# Finding the thickness of a film with (110) faces that gives ZnO (zinc blende) a chosen minimum direct gap

We want to know at which thickness of a film with (110) faces the minimum direct gap of ZnO (zinc blende) comes to 1.124 eV, allowing a deviation of 0.020 eV. Calculations with PBEsol in VASP 6.6.1 give the answer. The set of allowed settings is limited to 4.8, 6.5, 8.1 and 9.7 Å.

We start at 4.8 Å. This gives 1.485 eV. The first run used a setting at one end of the range, and its value came out too high. Only settings on one side remain, so the next run uses 6.5 Å. It gives 1.335 eV. The last step went the right way but not far enough. The next run goes further, to 8.1 Å, and gives 1.211 eV. The value moved toward the target, though not far enough. So we continue to 9.7 Å, which gives 1.122 eV. With this result close enough to 1.124 eV, the search ends after four runs.